### Selecting from crystals of three elements by shear modulus

This search goes through 10 crystals of three elements to find one with a shear modulus of 77.11 GPa within 3.00 GPa. The calculations use vdW-DF-cx in VASP 6.6.1, one crystal at a time. For each candidate, the mean nearest-neighbour distance is already known from previous calculations. The values are:

```
candidate,structure,mean nearest-neighbour distance (Å)
Zn2AgAu,Heusler,2.711
TiGeO3,cubic perovskite,2.084
LaNbO3,cubic perovskite,2.197
AlGaNi2,Heusler,2.488
HfGeO3,cubic perovskite,2.200
BaNbO3,cubic perovskite,2.224
ScZn2Au,Heusler,2.744
LiZn2Au,Heusler,2.665
ZrGeO3,cubic perovskite,2.220
GeSnO3,cubic perovskite,2.175
```

Among crystals of three elements, a larger mean nearest-neighbour distance has mostly gone together with a lower shear modulus in earlier results. The search uses this as a guide.

Starting with TiGeO3, we obtain a shear modulus of 89.07 GPa.

To bring the value down, we go to a larger mean nearest-neighbour distance. The candidate LaNbO3, at 2.197 Å, gives 34.20 GPa.

From a linear estimate through the last two results, the target lies near a mean nearest-neighbour distance of 2.109 Å. The closest remaining candidate is GeSnO3, at 2.175 Å, which gives 77.33 GPa.

This crystal therefore meets the requirement, which completes the search.